### Finding the biaxial strain in the (001) plane that gives Pd (fcc) a chosen volume per atom

Calculations with EAM in LAMMPS 22 Jul 2025 are used to find the biaxial strain in the (001) plane at which Pd (fcc) has a volume per atom of 14.89 Å³, to within 0.01 Å³. At settings other than 0, +0.75, +1.5 and +2.25 %, no runs could be done.

The search begins at 0 %, and the result there is 14.72 Å³. Up to this point the value was too low. It is known that stretching a crystal usually gives it more volume, so the search moved to +1.5 % and obtained 14.83 Å³.

A linear estimate from the last two runs puts the target at about +2.32 %, so the next run is at +2.25 %, the nearest setting available. It gives 14.89 Å³. The difference from the target is within the tolerance, and the search was complete after three runs.